## Finding the share of Sn replaced by Si that gives Li2SnF6 (P321) a target lattice parameter c

The question here is at which share of Sn replaced by Si the lattice parameter c of Li2SnF6 (P321) reaches 4.52 Å, within 0.01 Å. We answer it with r2SCAN+D3(BJ) calculations in the unnamed plane-wave code. Runs can be done at 0, 33.3, 66.7 and 100 %, but not at any setting in between or beyond.

At 100 %, the first result is 4.47 Å.

The first run used the setting at one end of the range, and its value came out too low. That leaves only settings on one side, so the next run uses 66.7 %. It gives 4.52 Å.

This result is close enough, so no further runs are needed.